**Ru2Mo (C2/m): choice of strain along [100] under uniaxial stress for a target volume per atom**

For Ru2Mo (C2/m), the strain along [100] under uniaxial stress is varied until the volume per atom comes within 0.01 Å³ of 14.05 Å³. All runs use PBEsol in the unnamed plane-wave code. Runs are available only at 0, +1, +2 and +3 %.

The first calculation is done at 0 %. It gives 13.98 Å³. The value so far is too low. It is known that stretching a crystal usually gives it more volume. The next setting is therefore +1 %. It gives 14.05 Å³. The result meets the target within the tolerance. No further runs are needed.